Calculations with MEAM in LAMMPS are used to find the biaxial strain in the (0001) plane at which the maximum zone-centre phonon frequency without LO shift of Al2Ni (CdI2 type) comes to 323.89 cm⁻¹, within 0.80 cm⁻¹. The available runs cover 0, +0.5, +1 and +1.5 % and nothing in between.

We start at 0 % and obtain 313.87 cm⁻¹. With the first run at an extreme setting already falling short, the search can move in one direction only. It continues with +1 % and obtains 324.39 cm⁻¹. This result falls inside the tolerance, and the search stops here.